The biaxial strain in the (0001) plane at which Al2AsP (R3m) attains a strain normal to the plane of 0.502 %, within 0.050 %, is sought through calculations with r2SCAN in GPAW 26.7.0. Results are available solely for -1, -0.5, +0.5 and +1 %.

Initially, at −0.5 %, the value is 0.249 %. It is known that a crystal that is stretched in a plane usually gets thinner across it. As the value obtained so far is too low, −1 % is chosen next and yields 0.506 %. The result matches the target of 0.502 % within the tolerance, so the search ends after two runs.